# Target minimum direct gap of ScGaO3 (R32) and the corresponding pressure

The question is at which pressure the minimum direct gap of ScGaO3 (R32) comes to 3.90 eV, within 0.02 eV. It was answered by calculations with PBE using VASP 6.6.1. No settings other than 0, 4, 8 and 16 GPa can be used in the calculations.

The calculation at 16 GPa, the first of the series, gave 4.17 eV. With the first run placed at the end of the range and its value found to be too high, the settings on one side were excluded. The calculation at 4 GPa followed and gave 3.85 eV. Since the target falls between the values obtained at 4 GPa and 16 GPa, the next run was placed at 8 GPa, giving 3.97 eV. Between 4 GPa and 8 GPa, two neighbouring settings, the target of 3.90 eV is passed, but neither result lies within the tolerance. The nearer one belongs to 4 GPa and amounts to 3.85 eV. On a straight line between the two, the target would be reached at about 5.7 GPa.